### Which biaxial strain in the (100) plane gives VWGe4 (C2/m) the wanted mean nearest-neighbour distance

I looked for the biaxial strain in the (100) plane at which the mean nearest-neighbour distance of VWGe4 (C2/m) comes to 2.647 Å, within 0.002 Å, using r2SCAN in VASP. We can only run the calculations at -2.4, -1.6, -0.8 and 0 %.

The first setting is 0 %. The result is 2.653 Å. The value so far is too high. Since stretching a crystal usually moves its atoms apart, the next run was -0.8 %, which gave 2.648 Å. This meets the target of 2.647 Å within the tolerance, and the search stops after two runs.